Task: tune the biaxial strain in the (100) plane until RuO4 (C2/c) has an effective electron mass of 2.26 mₑ, within 0.01 mₑ. All runs are r2SCAN+D3(BJ) in VASP 6.6.1. The available settings are limited to -3, -2, -1 and 0 %, and the answer must be sought among these.

At -1 % the first run comes out at 2.32 mₑ. Above target. A second run at 0 % should show the direction. It gives 2.37 mₑ. The linear estimate says about -2.2 %. We ran the nearest available setting, -2 %, and got 2.29 mₑ. Going by a linear estimate, about -2.8 %. The nearest setting is -3 %, giving 2.26 mₑ. That meets the target: -3 % gives 2.26 mₑ, after four runs.